# Finding the strain along a shortest lattice vector under uniaxial stress that gives Mo3Te2S4 (single layer) a wanted minimum direct gap

Question: what strain along a shortest lattice vector under uniaxial stress gives Mo3Te2S4 (single layer) a minimum direct gap of 1.539 eV, within 0.005 eV? Runs at several settings with PBE in VASP answer it. The crystal structures were relaxed beforehand with PBEsol, a different method from the one used for these values. The calculations are limited to -1.6, -0.8, 0, +0.8 and +1.6 %, and no other settings are possible.

At 0 % the result is 1.605 eV.

That is higher than wanted, but from one run the direction is unclear. A run at +1.6 % gives 1.539 eV. This is within the tolerance, so the search stops here.